A search is made among 10 crystals that contain titanium for a volume per atom of 22.417 Å³, within 0.200 Å³. One candidate at a time is calculated, with PBE+D3(BJ) in GPAW 26.7.0.

For guidance, the already known mean atomic mass of every candidate is tabulated below.

```json
[
  {"candidate": "TiPtTe2Se2", "structure": "P3m1", "mean atomic mass (u)": 109},
  {"candidate": "ZrHfTiSe6", "structure": "P312", "mean atomic mass (u)": 88},
  {"candidate": "TiF4", "structure": "I4/mmm", "mean atomic mass (u)": 25},
  {"candidate": "TiTaSe2S2", "structure": "P-6m2", "mean atomic mass (u)": 75},
  {"candidate": "TiWSe4", "structure": "Pmma", "mean atomic mass (u)": 91},
  {"candidate": "TiTaSe4", "structure": "P-6m2", "mean atomic mass (u)": 91},
  {"candidate": "Hf3TiTe4Se4", "structure": "P3m1", "mean atomic mass (u)": 117},
  {"candidate": "TiMoTe2Se2", "structure": "Pm", "mean atomic mass (u)": 93},
  {"candidate": "CaTiCl2O2", "structure": "Pmm2", "mean atomic mass (u)": 32},
  {"candidate": "Ti2ReWS8", "structure": "P3m1", "mean atomic mass (u)": 60}
]
```

The choice was guided by earlier results for crystals that contain titanium: where the mean atomic mass is higher, the volume per atom is mostly larger as well.

The first candidate is TiTaSe2S2, with a volume per atom of 19.886 Å³. Since the last value falls short of the target, a candidate with a higher mean atomic mass is chosen. TiMoTe2Se2 (93 u) gives 22.314 Å³. With this, a crystal matching the target of 22.417 Å³ is identified. The search ends here.